Finding the biaxial strain in the (001) plane at which In2WO6 (P4_2/mnm) reaches a target in-plane stress

Using PET-MAD-S 1.6 in UPET, I look for the biaxial strain in the (001) plane at which In2WO6 (P4_2/mnm) reaches an in-plane stress of 5.81 GPa, within 0.60 GPa. Available settings: -2, -1, +1 and +2 %. Calculations at other settings are not possible.

My first run is at -1 %. It gives -3.19 GPa. The value so far is too low. Since more stretching needs more tensile stress, I moved to +1 %, which gives 3.06 GPa.

Drawing a straight line through the last two results puts the target near +1.9 %. At +2 %, the nearest setting, I obtain 5.92 GPa. This run, at +2 % with 5.92 GPa, meets the target. I stop here after three runs.